# The Drude plasma energy of crystals of space group P3m1: a search for a target value

Among 14 crystals of space group P3m1, we look for a Drude plasma energy of 2.7 eV. Anything within 0.2 eV will do. The Drude plasma energy comes from PBEsol calculations in VASP, done for one candidate after another. Earlier calculations give the Fermi velocity of each candidate. They are listed below.

| candidate | mean Fermi velocity (×10⁵ m/s) |
|---|---|
| WMoGe | 3.01 |
| FeCo2Ni | 3.02 |
| InAuPtSn | 8.83 |
| TiCrN | 3.50 |
| GaCuAg | 9.84 |
| CuAg2Ru | 4.04 |
| NbAlC2 | 4.00 |
| WSiC2 | 4.61 |
| AlWCO | 3.30 |
| CuPdSnSb | 9.14 |
| TiWSi | 2.15 |
| HfWC | 2.24 |
| CoNiCu | 3.01 |
| CuAgPdBi | 7.56 |

We can use a trend seen in crystals of space group P3m1. Those with a higher Fermi velocity mostly have a higher Drude plasma energy.

First up: CuAg2Ru. We get a Drude plasma energy of 6.0 eV. Since the value exceeds the target, the next candidate should have a lower Fermi velocity. This is HfWC, at 2.24 ×10⁵ m/s, which yields 1.6 eV. Since the value is too low, a crystal with a higher Fermi velocity is chosen next. This is NbAlC2, with 4.00 ×10⁵ m/s, and it gives 2.6 eV. We have found the crystal we were looking for. The search is over.